The target is a minimum direct gap of 3.3 eV within 0.1 eV. Candidates are 9 crystals of space group P4_2/mnm, calculated successively with r2SCAN in GPAW. Previously calculated mean nearest-neighbour distances of the candidates are given below.

```json
[
  {"candidate": "GeO2", "mean nearest-neighbour distance (Å)": 1.88},
  {"candidate": "Ga3Fe", "mean nearest-neighbour distance (Å)": 2.35},
  {"candidate": "ZnS", "mean nearest-neighbour distance (Å)": 2.30},
  {"candidate": "Ga3Ru", "mean nearest-neighbour distance (Å)": 2.44},
  {"candidate": "HfO2", "mean nearest-neighbour distance (Å)": 2.09},
  {"candidate": "Ga3Os", "mean nearest-neighbour distance (Å)": 2.45},
  {"candidate": "AlP", "mean nearest-neighbour distance (Å)": 2.36},
  {"candidate": "SiC", "mean nearest-neighbour distance (Å)": 1.86},
  {"candidate": "In3Ru", "mean nearest-neighbour distance (Å)": 2.67}
]
```

Among crystals of space group P4_2/mnm, a larger mean nearest-neighbour distance has mostly gone with a smaller minimum direct gap in earlier results, and this guides the search. The calculation begins with GeO2 and yields 2.3 eV. Too low. A smaller mean nearest-neighbour distance is needed, so SiC (mean nearest-neighbour distance 1.86 Å) is calculated, giving 3.3 eV. This crystal fulfils the requirement, and the search is complete after two runs.